## Adjusting share of Ti replaced by Zr to reach a chosen volume per atom in TiCoSb (half-Heusler)

Aim: find the share of Ti replaced by Zr at which the volume per atom of TiCoSb (half-Heusler) reaches 18.60 Å³, within 0.09 Å³. Calculations with r2SCAN in VASP answer this. The available settings are 0, 25, 50, 75 and 100 %. No other setting can be run.

The first run, at 0 %, gives 16.72 Å³. The first run used a setting at one end of the range. Its value was too low. Only settings on one side remain. The next run uses 25 %. It gives 17.22 Å³.

A straight line through the last two runs reaches the target at about 94 %. The nearest available setting is 100 %. It gives 18.60 Å³. This is close enough. The search stops.